Screening point defects in crystals that contain silicon for a chosen maximum gap near the Fermi level

Task: find which of 14 point defects in crystals that contain silicon had a maximum gap near the Fermi level of 3.708 eV, within 0.100 eV. The maximum gap near the Fermi level was calculated with PBEsol in Quantum ESPRESSO 7.5, one candidate at a time.

Earlier calculations had given the distance to the site's neighbours for every candidate. These values are listed below.

```
candidate  crystal structure                      defect  mean distance to neighbours (Å)
Si5Ge3                 P-43m                       5% Sb                             2.61
Y2Si2O7                 C2/m  Ge-doped, cell of 33 atoms                             1.75
SiB3                    Imma   C-doped, cell of 32 atoms                             1.77
Si3N4                  I-43d   O-doped, cell of 28 atoms                             1.82
ZnCdSiO4          I2_12_12_1   F-doped, cell of 28 atoms                             1.67
Si3GeO8                 Immm  Ag-doped, cell of 36 atoms                             1.99
Si3Sn3N8                  Pm  Ge-doped, cell of 28 atoms                             1.89
ZrHfSi2O8              I-4m2  Al-doped, cell of 36 atoms                             1.73
LaNbSi2O8              I-4m2  Ga-doped, cell of 48 atoms                             1.82
ZrSiO4                I4_1/a   V-doped, cell of 24 atoms                             2.11
SiO2                    Fddd  Sb-doped, cell of 36 atoms                             1.97
SiC                      R3m                        5% N                             1.91
SiGe5N8                  I-4                     6.25% S                             2.26
Si2N2O                Cmc2_1   C-doped, cell of 30 atoms                             1.81
```

The next candidate was chosen using earlier results for point defects in crystals that contain silicon, in which a larger distance to the site's neighbours mostly came with a smaller maximum gap near the Fermi level.

1. A first calculation on Si5Ge3 with 5% Sb gave a maximum gap near the Fermi level of 0.424 eV.
2. Result too low. Moved to a smaller distance to the site's neighbours with Sb-doped SiO2 (1.97 Å): 3.608 eV.

The value fell within the tolerance, so the search ended with this crystal.